### Computational search for a given density of states near the Fermi level in films that contain zirconium

Among 12 films that contain zirconium, one with a density of states near the Fermi level of 1.91 states/eV per atom, within 0.02 states/eV per atom, is sought. The density of states near the Fermi level is calculated for one candidate at a time at the PBEsol level with GPAW. For each candidate, the mean nearest-neighbour distance obtained in earlier calculations is summarised in the table below.

```
candidate,crystal structure,film,mean nearest-neighbour distance (Å)
ZrCuSiP(100),P4/nmm,7.1 Å,2.42
ZrTiSi4(110),F222,6.4 Å,2.50
Zr5Ga9Si6(100),–,"10 Å, Si at the surface",2.68
ZrGe(100),Pnma,3.5 Å,2.65
ZrHfNbN3(110),I4mm,8.9 Å,2.17
ZrTa2C3(10-10),P-3m1,8.3 Å,2.09
ZrCuSiAs(100),P4/nmm,9.1 Å,2.51
ScZrPt3Si2(010),–,"9 Å, Zr at the surface",2.54
ZrTiZn(001),–,"11 Å, Zr at the surface",2.77
ZrTi3(0001),P6_3/mmc,7.0 Å,2.82
ZrHf2WC4(010),C2/m,4.8 Å,2.15
Zr5Ru3Mo2(110),–,"11 Å, Mo at the surface",2.80
```

Candidates are selected on the basis that, for films that contain zirconium, earlier results mostly link a larger mean nearest-neighbour distance with a higher density of states near the Fermi level.

A value of 0.94 states/eV per atom is obtained for ZrTiZn(001), the first candidate.

Since this result is too low, a crystal with a larger mean nearest-neighbour distance is selected next: ZrTi3(0001), with 2.82 Å, which gives 1.91 states/eV per atom.

This result is within the tolerance, so this crystal was identified as the one sought.